We seek the biaxial strain in the (0001) plane at which MgZn2CdO4 (P3m1) has a density of 5.218 g/cm³, within 0.006 g/cm³. The answer comes from MACE-MPA-0 calculations in MACE. The calculations can be done at -2.25, -1.5, -0.75 and 0 % only.

We start at 0 %. The result is 5.136 g/cm³.
A value that is too low calls for a change of setting. Since stretching a crystal usually lowers its density, the change went toward -1.5 %. This gave 5.220 g/cm³.
This is within the tolerance, and the search ends.
The runs suggest, by interpolation, that 5.218 g/cm³ is reached exactly at about -1.464 %.